Task: find the strain along [11-20] under uniaxial stress at which Cs2GeSnI6 (R3m) has a transverse strain of 0.54 %, give or take 0.07 %. Each run uses PBEsol in VASP. Only a fixed set of settings is allowed: -2, -1, +1 and +2 %.

The first run is at +1 %. It gives -0.33 %.
The result so far is too low. Physics gives a guide here: a crystal that is stretched in one direction usually shrinks across it. Following it, we choose -1 % and obtain 0.34 %.
A linear estimate from the last two points puts the target near -1.6 %. We run at -2 %, the closest setting on offer, and get 0.70 %.
The search ends without a match. Results for the neighbouring settings -2 % and -1 % bracket 0.54 %, but neither is close enough. We keep -2 %, which gives 0.70 %. A straight line between them meets the target near -1.6 %.